Calculations at the SevenNet-0 level in SevenNet are used here to find, one by one, which of 13 crystals that contain bismuth has a mean nearest-neighbour distance of 2.8966 Å, within 0.0400 Å. Each candidate comes with a known mean atomic mass, listed here.

```
candidate           mean atomic mass (u)
PtBiTe (P2_13)                       177
Mg3Bi2 (P-3m1)                        98
FeBiS3 (R3m)                          72
CuBiSe2 (R-3m)                       108
In3BiAsP (Pm)                        110
GaFe6Bi (P-6m2)                       77
Mg6BiSbAs2 (Fmm2)                     63
PbBi (R-3m)                          208
K4AgAuBi2 (C2/m)                     110
PtBi2 (Pa-3)                         204
BaPd2BiSb (Pmm2)                     136
ScAlBi2O6 (R3)                        59
Cs2AgBiCl6 (Fm-3m)                    80
```

For crystals that contain bismuth, earlier results indicate that mean nearest-neighbour distance is mostly larger where mean atomic mass is higher. The search uses this to pick candidates.

Starting with PbBi, the calculation gives 3.5173 Å.

Since the result is too high, In3BiAsP is chosen next for its lower mean atomic mass of 110 u, and it gives 2.6731 Å.

Next, BaPd2BiSb is chosen, since its mean atomic mass of 136 u lies nearest to the 136 u given by a straight line through the last two results. It gives 2.9229 Å.

With this result the crystal that was looked for has been found.